Search for a specified transverse speed of sound among crystals of space group P3m1

Which of 10 crystals of space group P3m1 has a transverse speed of sound of 1.4 km/s, to within 0.1 km/s? To answer this, the transverse speed of sound is calculated for individual candidates in turn, using LDA in GPAW.

Earlier calculations provide the mean nearest-neighbour distance for each candidate. These values are given in the following table.

| candidate | mean nearest-neighbour distance (Å) |
|---|---|
| Al3SbP2 | 2.397 |
| Zn2TeSe | 2.456 |
| ZnCdSeS | 2.405 |
| AlGaSbAs | 2.491 |
| MgHg2Te3 | 2.769 |
| ZnHgSeS | 2.407 |
| MgHgS2 | 2.452 |
| B2PN | 1.677 |
| GaBP2 | 2.067 |
| GaInAs2 | 2.485 |

Earlier results for crystals of space group P3m1 show that those with a larger mean nearest-neighbour distance mostly have a lower transverse speed of sound. This guides the choice of the next candidate.

For Al3SbP2, the first candidate, the calculated transverse speed of sound is 3.5 km/s. With the result too high, a candidate with a larger mean nearest-neighbour distance is selected, namely MgHg2Te3 at 2.769 Å. It yields 1.4 km/s. This is the crystal that was sought, and the search ends.